Screening crystals that contain carbon for a given transverse speed of sound

We search 12 crystals that contain carbon for a transverse speed of sound of 5.13 km/s, within 0.09 km/s, calculating one candidate at a time with PET-OMAD-S in UPET 0.3.1. Below, the mean atomic mass is listed for each candidate. These values are already known.

```
candidate          mean atomic mass (u)
TiAlC2 (R-3m)                     24.72
Ge4SnPb4C (R3m)                  125.00
Hf3NbC4 (Pm-3m)                   84.55
WMoSiC (Pmm2)                     79.97
HfSiC2 (P3m1)                     57.65
GeC (zinc blende)                 42.32
Hf2TiC3 (I4/mmm)                  73.48
Ta2Nb4C3 (P-3m1)                  85.51
TaNbC2 (Pm)                       74.47
NbGaC2 (P3m1)                     46.66
VWC (Pmn2_1)                      82.26
Zr2VC3 (P-3m1)                    44.90
```

Previous work on crystals that contain carbon shows that their mean atomic masses and transverse speeds of sound mostly move in opposite directions, which guides the selection.

For Hf2TiC3, calculated first, the result is 3.96 km/s. Since the value falls short of the target, Zr2VC3 follows, with a lower mean atomic mass of 44.90 u. It yields 5.07 km/s. The search stops here, since this crystal meets the requirement. It took two runs.